Using PET-MAD-S 1.6 in UPET, the maximum zone-centre phonon frequency without LO shift is calculated for one candidate after another, in order to find which of 11 crystals of space group R3m reaches 184 cm⁻¹ within 20 cm⁻¹.

The mean nearest-neighbour distance of each candidate is known from earlier calculations and is listed below.

```
candidate   mean nearest-neighbour distance (Å)
CaZnSeS                                  2.4609
Ga4Sb2PN                                 2.3073
Si2Ge7Sn                                 2.4566
MgGaInO4                                 1.9840
ZnPb3Te3Se                               2.8627
Cd3Hg2SeS4                               2.5661
AlInSbN                                  2.1546
MgSnTeC                                  2.3244
Al4InAs3P2                               2.4392
VTlC2                                    1.9718
GaIn4As3N2                               2.2915
```

The choice is guided by earlier results for crystals of space group R3m: where the mean nearest-neighbour distance is larger, the maximum zone-centre phonon frequency without LO shift mostly takes a smaller value.

For Si2Ge7Sn, the first candidate, the calculation gives 453 cm⁻¹. The value is too high. Taking ZnPb3Te3Se next, whose mean nearest-neighbour distance is 2.8627 Å and thus larger, gives 185 cm⁻¹. The search is thus complete: this crystal meets the requirement within the tolerance.